Goal: find the biaxial strain in the (100) plane at which the density of RbBSe3 (P2_1/c) reaches 4.039 g/cm³, within 0.006 g/cm³. Calculations with r2SCAN in VASP. The grid of settings is fixed at -0.8, 0, +0.8 and +1.6 %, so every run has to use one of these.

At 0 % the result is 3.994 g/cm³. Current result: too low. Because stretching a crystal usually lowers its density, -0.8 % is the setting to try next. The run gives 4.036 g/cm³. This is within tolerance of the target, so the search ends.